# Screening crystals that contain calcium for a target elastic constant C33

The task here is to pick out, from 10 crystals that contain calcium, one with an elastic constant C33 of 59 GPa to within 7 GPa. The elastic constant C33 is calculated one crystal after another, using SevenNet-0 in SevenNet. Here is the mean nearest-neighbour distance for each candidate, taken from earlier calculations.

```
candidate  structure  mean nearest-neighbour distance (Å)
CaGeS2          R-3m                                2.770
CaV2PbO6      P4/mmm                                2.089
CaSc2CO2      I4/mmm                                2.239
Ca2TaAlO6     P4/mmm                                2.055
CaGaAsO       P6_3mc                                2.141
Ca2PbBr6       P-3m1                                3.095
Sr2CaO3        P-3m1                                2.528
CaPbS2          R-3m                                2.908
Ca2Hg3Si        R-3m                                3.058
CaSnS2          R-3m                                2.890
```

Among crystals that contain calcium, a larger mean nearest-neighbour distance has mostly gone with a lower elastic constant C33 in earlier results, so the search uses that as a guide.

Candidate 1 is Sr2CaO3, with an elastic constant C33 of 158 GPa. That's too high, so next is a crystal with a larger mean nearest-neighbour distance: Ca2Hg3Si, at 3.058 Å. It gives 60 GPa. That is the one. Finished after two runs.